Finding the biaxial strain in the (100) plane that gives SrTiSnPbO6 (I-4) the wanted strain normal to the plane

So here's the problem: for SrTiSnPbO6 (I-4), what biaxial strain in the (100) plane gives a strain normal to the plane of −0.7 %, to within 0.1 %? We'll work it out with LDA calculations in VASP 6.6.1. Runs exist for -1.5, -0.75, +0.75 and +1.5 %. Those are the only settings we can pick from.

Our first setting is −1.5 %, and it gives 1.3 %. The current value is too high. It is known that a crystal that is stretched in a plane usually gets thinner across it. Following that, the next setting is +0.75 %, with a result of −0.6 %. This result is within the tolerance, which ends the search.